**Crystals of space group P6/mmm that contain germanium: screening by density of states near the Fermi level**

Search among 11 crystals of space group P6/mmm that contain germanium for a density of states near the Fermi level of 0.99 states/eV per atom, tolerance 0.01 states/eV per atom. Each candidate run separately with PBEsol in the unnamed plane-wave code. Mean atomic mass for all candidates, known beforehand:

```json
[
  {"candidate": "Ge2Sn", "mean atomic mass (u)": 88},
  {"candidate": "Mn3ZnGe2", "mean atomic mass (u)": 63},
  {"candidate": "Mn3Ge2Pb", "mean atomic mass (u)": 86},
  {"candidate": "Mn3CdGe2", "mean atomic mass (u)": 70},
  {"candidate": "LaIr3Ge2", "mean atomic mass (u)": 143},
  {"candidate": "LaPd2Ge3", "mean atomic mass (u)": 95},
  {"candidate": "NiGe", "mean atomic mass (u)": 66},
  {"candidate": "SrGe2", "mean atomic mass (u)": 78},
  {"candidate": "Mn3Ge2Sn", "mean atomic mass (u)": 71},
  {"candidate": "GaRh3Ge2", "mean atomic mass (u)": 87},
  {"candidate": "GaIr3Ge2", "mean atomic mass (u)": 132}
]
```

We pick using a trend seen before in crystals of space group P6/mmm that contain germanium. Those with a higher mean atomic mass mostly have a lower density of states near the Fermi level. The trend is not assumed beyond crystals of space group P6/mmm that contain germanium.

Began with SrGe2, which gives 0.43 states/eV per atom. Under target, so lower mean atomic mass next. Candidate NiGe, mean atomic mass 66 u. Result: 0.64 states/eV per atom. Too low a result points to a lower mean atomic mass, and Mn3ZnGe2, at 63 u, is calculated next, yielding 0.99 states/eV per atom. This crystal is the one we wanted. Search done after three runs.